### Finding the biaxial strain in the (001) plane that gives Ti2Si3Ge (P2/c) a set density

The density of Ti2Si3Ge (P2/c) depends on the biaxial strain in the (001) plane. We look for the setting that gives 4.840 g/cm³, within 0.010 g/cm³. Each run uses PET-OMAD-S in UPET 0.3.1. We can run the calculation only at 0, +1, +2 and +3 %.

The search starts at 0 %, with a result of 4.923 g/cm³. Our current result is too high. Because stretching a crystal usually lowers its density, we choose +2 % next. That run gives 4.763 g/cm³. A straight line through the last two runs reaches the target at about +1.0 %. The nearest available setting is +1 %. It gives 4.842 g/cm³. The result is within the tolerance, so no further run is needed.

The table lists every run above in the order it was made.

| strain (%) | density (g/cm³) |
|---|---|
| 0 | 4.923 |
| 2 | 4.763 |
| 1 | 4.842 |